K4TaSbO6 (P3): finding the strain along [0001] under uniaxial stress that gives the wanted minimum direct gap

At what strain along [0001] under uniaxial stress does the minimum direct gap of K4TaSbO6 (P3) reach 3.17 eV, within 0.01 eV? We answer this with PBE calculations in CP2K. Only a fixed set of settings can be run: -4.5, -3, -1.5 and 0 %.

The first run, at 0 %, gives 3.13 eV.
The first run sat at one end of the settings, and the value was too low. There is nowhere to go but the other way. So the next run uses -3 %, which gives 3.23 eV.
The linear estimate from the last two runs is about -1.2 %. The nearest setting is -1.5 %. There we get 3.19 eV.
The settings -1.5 % and 0 % are neighbours, and the target of 3.17 eV lies between their results. Neither result is within the tolerance, though. The closest is -1.5 %, with 3.19 eV. A straight line between the two results reaches the target at about -1.0 %.